### Screening crystals that contain boron for a target band gap

Target: a band gap of 1.617 eV, within 0.300 eV. Candidates: 10 crystals that contain boron. Method: evGW0@r2SCAN in VASP, one candidate per run. Before these calculations, all structures had been relaxed with HSE06. The known mean atomic masses of the candidates are as follows.

```
candidate      structure  mean atomic mass (u)
Ga2BAs2P            Imm2                    55
Na4InBH8Cl2O8      P-4m2                    18
Na2BH4ClO4        P4/nmm                    13
ScGaB2O6             R-3                    23
GaBAsP               R3m                    47
InB4Sb4P             I-4                    68
Mg3BN3            P4/mmm                    18
B2SbAs                Cm                    55
GaBAsP              Pmm2                    47
ScInB2O6             R-3                    28
```

This trend holds for crystals that contain boron in earlier results: a higher mean atomic mass mostly means a smaller band gap. It guides the next choice.

A first calculation, for Na2BH4ClO4, gives 8.409 eV. This is too high, so a crystal with a higher mean atomic mass is next: Ga2BAs2P, with 55 u. It gives 1.101 eV. Since this is too low, a crystal with a lower mean atomic mass is taken next: GaBAsP (R3m), with a mean atomic mass of 47 u, which gives 1.525 eV. The tolerance is met. The search is complete after three runs.